The aim was to find, among 13 crystals that contain bismuth, a crystal whose band gap equals 1.936 eV to within 0.100 eV. Each candidate was calculated in turn using RPBE in GPAW 26.7.0. The crystal structures used in these calculations had previously been relaxed with PBE.

The candidates and their known mean atomic masses are listed in the table below.

| candidate | structure | mean atomic mass (u) |
|---|---|---|
| Cs2PdBiAs | Amm2 | 131.23 |
| KSn2BiO6 | Pmm2 | 58.15 |
| BiFeO3 | R3c | 62.56 |
| NiRuBi2 | P-3m1 | 144.43 |
| Cs3BiSbCl9 | P3m1 | 74.89 |
| TiWBi2O8 | C2 | 64.80 |
| Sc2AlBiO6 | R3 | 42.19 |
| K3BiSbCl9 | P3m1 | 54.79 |
| BiSbO4 | P-4m2 | 65.79 |
| Mg6BiSbAs2 | Fmm2 | 62.64 |
| BiSbSe3 | Cc | 113.53 |
| Pb3Bi2 | P-3m1 | 207.91 |
| Hg3Bi2 | P-3m1 | 203.95 |

In previous work on crystals that contain bismuth, crystals with a higher mean atomic mass were found for the most part to have a smaller band gap. This observation informed the order in which candidates were examined.

BiSbO4 was calculated first, with a band gap of 0.000 eV.

The result lies below the target. The next candidate, Sc2AlBiO6, has a lower mean atomic mass (42.19 u) and gave 2.623 eV.

Fitting a straight line to the last two results suggests a mean atomic mass of roughly 48.37 u. K3BiSbCl9, at 54.79 u, is the closest of the candidates left and gave 2.702 eV.

The result for K3BiSbCl9 moved away from the target, contrary to the rule of thumb, which indicates that the mean atomic mass is not the only factor. The search was nevertheless continued. To lower the value, a candidate with a higher mean atomic mass was selected. TiWBi2O8, with 64.80 u, gave 1.993 eV.

The calculation for TiWBi2O8 gave 1.993 eV, which satisfies the target of 1.936 eV. In total, four runs were required.